Calculations with LDA in VASP 6.6.1 are used to find which of 12 crystals that contain lead reaches a bulk modulus of 190 GPa, within 6 GPa. We go through the candidates one by one. Earlier calculations give the mean nearest-neighbour distance of each candidate. The table below lists these values.

```
candidate         structure  mean nearest-neighbour distance (Å)
PbClF                P4/nmm                                2.667
GePb            zinc blende                                2.711
SrZr2PbO6             Fm-3m                                2.225
Cs2SnPbI6            Pmc2_1                                3.229
Si7PbC8                P3m1                                1.889
PbZrO3     cubic perovskite                                2.227
Mg2Pb          antifluorite                                2.923
Ba2ZrPbO6            P4/mmm                                2.253
Pb2SeS               P4/mmm                                2.978
SnPb3S4               Pm-3m                                2.908
Pb2SeS                 C2/m                                2.956
SiPbS4                P-4m2                                2.339
```

Earlier results for crystals that contain lead show that those with a larger mean nearest-neighbour distance mostly have a lower bulk modulus. We use this to guide the choice. First in line is Pb2SeS (P4/mmm). The calculated bulk modulus is 61 GPa. The result falls short of the target. So we look for a smaller mean nearest-neighbour distance and take SrZr2PbO6, with 2.225 Å. Its result is 180 GPa. Too low. To bring the value up, we move to a smaller mean nearest-neighbour distance. The next candidate is Si7PbC8 with 1.889 Å, and it gives 206 GPa. The search ends here without a match. Judging by the results so far and the rule that guided the search, the wanted crystal should have a mean nearest-neighbour distance between 1.889 Å and 2.225 Å. None of the untried candidates falls in that range. The closest result came from SrZr2PbO6, at 180 GPa.